This part searches for a value of the pressure that brings the lattice parameter c of In8As7P (I-42m) to 24.289 Å. Results within 0.010 Å count as a match. The method is MACE-MPA-0+D3(BJ), and the program is MACE 0.3.16. The calculations can only be done at 0, 0.5, 1 and 2 GPa.

The first run, at 1 GPa, gives 24.250 Å. So far the result is too low. Since pressure usually shortens the lattice parameters, the next setting should be 0 GPa. The run with 0 GPa gives 24.382 Å. A linear estimate from the last two runs puts the target near 0.70 GPa. The closest setting I can use is 0.5 GPa. The result there is 24.314 Å. Between 0.5 GPa and 1 GPa there is no further setting. The target of 24.289 Å lies between their two results. Still, both are outside the tolerance. Of the two, 0.5 GPa comes closest with 24.314 Å. A linear estimate gives about 0.70 GPa for the target.